Picking a candidate from films that contain zirconium by density of states near the Fermi level

Which of these 13 films that contain zirconium has a density of states near the Fermi level of 0.648 states/eV per atom, to within 0.020 states/eV per atom? We find out by calculating candidates one after another with r2SCAN in the unnamed code. Earlier calculations give the following mean nearest-neighbour distance for each candidate.

\begin{tabular}{lrrr}
\hline
candidate & crystal structure & film & mean nearest-neighbour distance (Å) \\
\hline
ZrTa2N3(10-10) & P-62m & 13.7 Å & 2.092 \\
ZrTiSi2(100) & P2\_1/m & 5.1 Å & 2.582 \\
Zr2AlC(11-20) & P6\_3/mmc & 8.2 Å & 2.322 \\
Zr2Al(101) & I4/mcm & 4.2 Å & 2.848 \\
ZrTiSi4(110) & F222 & 8.6 Å & 2.517 \\
ZrNb3C4(11-20) & R-3m & 6.4 Å & 2.119 \\
ZrTi4N5(001) & I4/m & 8.6 Å & 2.041 \\
ZrV2CN2(11-20) & P3m1 & 7.6 Å & 1.961 \\
Zr2TiN3(10-10) & – & 8 Å, Ti at the surface & 2.203 \\
ZrAl3(100) & I4/mmm & 4.0 Å & 2.708 \\
ZrTaC2(010) & C2/m & 6.4 Å & 2.130 \\
ZrTiVN3(11-20) & P3m1 & 7.6 Å & 1.989 \\
Zr2Au(100) & I4/mmm & 8.3 Å & 2.924 \\
\hline
\end{tabular}

Within films that contain zirconium, the density of states near the Fermi level is mostly higher when the mean nearest-neighbour distance is larger, based on earlier results. We lean on that here.

For the first candidate, ZrTaC2(010), the density of states near the Fermi level is 0.507 states/eV per atom. That is too low, so we move to a crystal with a larger mean nearest-neighbour distance: Zr2AlC(11-20), at 2.322 Å. It gives 0.662 states/eV per atom. That matches the target of 0.648 states/eV per atom, and the search ends with this crystal.